Finding the biaxial strain in the (100) plane at which WMoSi4 (P2) has a given mean nearest-neighbour distance

We want the mean nearest-neighbour distance of WMoSi4 (P2) to be 2.567 Å, within 0.001 Å. The question is which biaxial strain in the (100) plane gives this. Calculations with PET-OMat-S in UPET answer it. A calculation is possible at 0, +0.5, +1 and +1.5 %, but at no other setting.

Start with +1 %. The calculation returns 2.584 Å. We have a value that is too high. It is known that stretching a crystal usually moves its atoms apart. This points to +0.5 % as the next setting. That run gives 2.575 Å. The last two runs define a straight line. On it, the target lies at roughly +0.06 %. The closest setting we can use is 0 %, which gives 2.567 Å. This meets the target of 2.567 Å within the tolerance. The search took three runs.